# Matching a target longitudinal speed of sound among crystals of space group R-3m

Which of 13 crystals of space group R-3m had a longitudinal speed of sound of 3.995 km/s, to within 0.100 km/s, was determined by calculating one candidate at a time with PET-OMat-S in UPET. The following table gives the volume per atom of the candidates, as found in earlier calculations.

<table>
<tr><th>candidate</th><th>volume per atom (Å³)</th></tr>
<tr><td>NiCuRu2</td><td>12.759</td></tr>
<tr><td>Ta2Nb3</td><td>18.293</td></tr>
<tr><td>TaVB2</td><td>10.996</td></tr>
<tr><td>Ti2PN</td><td>12.448</td></tr>
<tr><td>Ta2Nb3N5</td><td>10.999</td></tr>
<tr><td>Zr2Hf2C3N</td><td>12.612</td></tr>
<tr><td>Li5Zr2</td><td>19.333</td></tr>
<tr><td>NaAgCl2</td><td>22.605</td></tr>
<tr><td>MnNi2Pt</td><td>12.855</td></tr>
<tr><td>SmLuTe2</td><td>29.244</td></tr>
<tr><td>CoPdSe2</td><td>18.587</td></tr>
<tr><td>Al2Cu2Ag</td><td>14.553</td></tr>
<tr><td>Ta6V7</td><td>15.760</td></tr>
</table>

Earlier results for crystals of space group R-3m had shown that those with a larger volume per atom mostly had a lower longitudinal speed of sound. This guided the choice of candidates.

The search started with Ta6V7, for which the result was 4.647 km/s.

The result exceeded the target, and Ta2Nb3, whose volume per atom was 18.293 Å³, was chosen for its larger volume per atom. It gave 4.161 km/s.

Following a straight line through the two latest results, the target lay at a volume per atom of about 19.158 Å³. Li5Zr2, at 19.333 Å³, was the nearest of those left and gave 4.043 km/s.

This crystal met the tolerance, and the search stopped after three runs.